### Finding the pressure that gives ZnO (wurtzite) a target mean nearest-neighbour distance

At which pressure does the mean nearest-neighbour distance of ZnO (wurtzite) come to 1.952 Å, within 0.002 Å? Calculations with PET-OMAD-S in UPET 0.3.1 answer the question. Runs exist only at the following settings: 0, 4, 8 and 12 GPa.

At 0 GPa, the first calculation yields 1.970 Å. The value so far is too high. Since pressure usually brings the atoms closer together, the search moves to 8 GPa, which gives 1.938 Å. From a linear estimate through the last two points, the target lies near 4.5 GPa. We take 4 GPa, the nearest setting, and get 1.953 Å. This lies within the tolerance, so the search stops.